## Finding the share of Zn replaced by Cu that gives CaZn5 (P6/mmm) a chosen volume per atom

The task: find the share of Zn replaced by Cu at which CaZn5 (P6/mmm) has a volume per atom of 16.2 Å³, to within 0.1 Å³. We compute with vdW-DF-cx in SIESTA. The set of possible settings consists of 0, 40, 60, 80 and 100 % and nothing in between.

We start at 100 % and obtain 14.7 Å³. The run at the extreme setting returns a value below the target. This leaves settings on one side only, and the next candidate there is 60 %. It yields 15.5 Å³. The last two runs, joined by a straight line, reach the target near 25 %. The run at 40 %, the nearest setting, returns 15.9 Å³. The direction is right, the step too small. At 0 %, further on, we obtain 16.6 Å³. Neither 0 % nor 40 % gives a result within the tolerance, although the target 16.2 Å³ lies between them and no setting exists in between. The best available choice is 40 %, with 15.9 Å³. A linear estimate puts the target near 23 %.